### Control of the density of ZrTiO4 (I4_1md) through the pressure

To find the pressure that gives ZrTiO4 (I4_1md) a density of 4.84 g/cm³ within 0.01 g/cm³, I ran a series of rigid-ion Morse calculations with LAMMPS. Only a fixed set of settings could be run, namely 0, 3, 6, 9 and 12 GPa.

My first calculation was made at 0 GPa and gave 4.80 g/cm³.

The last result was too low, and because pressure raises the density, the following run used 6 GPa. It returned 4.92 g/cm³.

The last two runs, joined by a straight line, point to about 2.0 GPa. I therefore calculated at 3 GPa and obtained 4.86 g/cm³.

This search found no suitable setting. For the neighbouring settings 0 GPa and 3 GPa, the results lie on either side of 4.84 g/cm³, each outside the tolerance. I take 3 GPa, at 4.86 g/cm³, as the closest, and linear interpolation suggests about 2.0 GPa.

For reference, every run mentioned in this article appears in the table below, in the sequence in which it was made.

```
pressure (GPa),density (g/cm³)
0,4.80
6,4.92
3,4.86
```